**In2CdSe4 (I-42m): biaxial strain in the (001) plane required for a specified strain normal to the plane**

The task is to find the biaxial strain in the (001) plane at which the strain normal to the plane of In2CdSe4 (I-42m) reaches 2.7 %, within 0.3 %. Each run is a PBEsol calculation in VASP 6.6.1. The workflow accepts -2.4, -1.2, +1.2 and +2.4 % as settings and no others.

The initial run is made at +2.4 % and gives -2.8 %. It is known that a crystal that is stretched in a plane usually gets thinner across it. As the value so far is too low, -1.2 % is the appropriate next setting. It yields 1.4 %. Drawing a straight line through the last two results puts the target near -2.3 %. The next run uses -2.4 % and gives 2.7 %. With this result inside the tolerance, the workflow finishes after three runs.